**The biaxial strain in its plane that brings MoSe2 (single layer) to a chosen mean nearest-neighbour distance**

At what biaxial strain in its plane does the mean nearest-neighbour distance of MoSe2 (single layer) reach 2.5359 Å, within 0.0007 Å? Calculations with PBE in Quantum ESPRESSO 7.5 answer the question. The calculations could be run only at -1, -0.5, 0, +0.5 and +1 %.

The search begins at 0 %, which gives 2.5407 Å. A known effect guides the next step: stretching a crystal usually moves its atoms apart. The value so far is too high. So the search moves to -0.5 %. That run gives 2.5373 Å. That was the right direction, just too short a step. So we push on to -1 %. The result is 2.5340 Å. Here the search comes up empty. The target of 2.5359 Å falls between the results of the neighbouring settings -1 % and -0.5 %. Neither one is close enough. -0.5 % comes nearest, with 2.5373 Å. Interpolating in a straight line suggests the target would be reached at about -0.71 %.

The table that follows sums up the runs, from first to last.

| strain (%) | mean nearest-neighbour distance (Å) |
|---|---|
| 0 | 2.5407 |
| -0.5 | 2.5373 |
| -1 | 2.5340 |